Finding the biaxial strain in the (0001) plane that sets the volume per atom of SiSnC2 (R3m)

This search finds the biaxial strain in the (0001) plane for which the volume per atom of SiSnC2 (R3m) equals 13.24 Å³ within 0.02 Å³. Calculations: PET-OMAD-S, UPET 0.3.1. Calculations exist for 0, +0.8, +1.6 and +2.4 % and for no other settings.

Starting at 0 % yields 13.06 Å³.

Because stretching a crystal usually gives it more volume, a result that is too low calls for a move toward +0.8 %. That run gives 13.23 Å³. That matches 13.24 Å³ within the tolerance, and the search is done.